The question was at which pressure the density of Mg2Si (antifluorite) reaches 2.070 g/cm³, within 0.008 g/cm³. I answered it with PBE calculations in SIESTA 5.4.2. Only 0, 1.5, 3 and 4.5 GPa are available as settings for these runs.

First I tried 0 GPa and got 1.948 g/cm³.

With the current value too low, and given that pressure raises the density, the sensible next step was 3 GPa. It produced 2.046 g/cm³.

Right direction, not far enough. Going on to 4.5 GPa gave 2.088 g/cm³.

Neither of the adjacent settings 3 GPa and 4.5 GPa gets within the tolerance, although 2.070 g/cm³ lies between what they give. The best of them is 4.5 GPa, with 2.088 g/cm³. By linear interpolation the target would be reached at about 3.9 GPa, which is not one of the available settings.